## Among crystals that contain barium, a crystal with the wanted elastic constant C12

Goal: find, among 9 crystals that contain barium, a crystal whose elastic constant C12 is 31.5 GPa give or take 3.0 GPa. Method: PBEsol, code: CP2K, one crystal per run.

For each candidate, the formation energy is known from earlier calculations and is given in the following table.

| candidate | formation energy (eV/atom) |
|---|---|
| BaPd2GeP (P4mm) | -0.669 |
| KBaNbPbO6 (F-43m) | -2.164 |
| Ba2HfSe2S2 (I4/mmm) | -1.970 |
| BaGeO3 (cubic perovskite) | -2.158 |
| BaMoO3 (cubic perovskite) | -2.504 |
| BaSnPCl (R3m) | -1.195 |
| Ba3GaO (Pm-3m) | -1.178 |
| BaPd2SbP (P4mm) | -0.664 |
| BaTiO3 (cubic perovskite) | -3.219 |

Among crystals that contain barium, a higher formation energy mostly goes with a lower elastic constant C12, according to earlier results. This tells us where to look first. The first candidate is BaTiO3. Its elastic constant C12 comes out as 109.0 GPa. The result is above the target. We move to a higher formation energy and pick BaSnPCl (-1.195 eV/atom), which gives 16.8 GPa. That is too low, so next we take a crystal with a lower formation energy: Ba2HfSe2S2, whose formation energy is -1.970 eV/atom. It gives 31.6 GPa. That meets the target of 31.5 GPa within the tolerance, and the search stops here.